We seek the share of Pb replaced by Ge at which PbO2 (rutile) has a density of 8.027 g/cm³, within 0.200 g/cm³. The answer comes from PBEsol calculations in VASP 6.6.1. We can compute results at 0, 25, 50, 75 and 100 %, and at no other setting.

The search begins at 0 %, with a result of 9.312 g/cm³. The search started from an extreme setting. That run gave a value that was too high. All remaining settings therefore lie on one side. The next choice was 25 %, which gave 8.786 g/cm³.

The last two runs define a straight line. It meets the target near 61 %. The nearest setting we can use is 50 %, which gives 8.073 g/cm³. This is within the tolerance, and the search ends.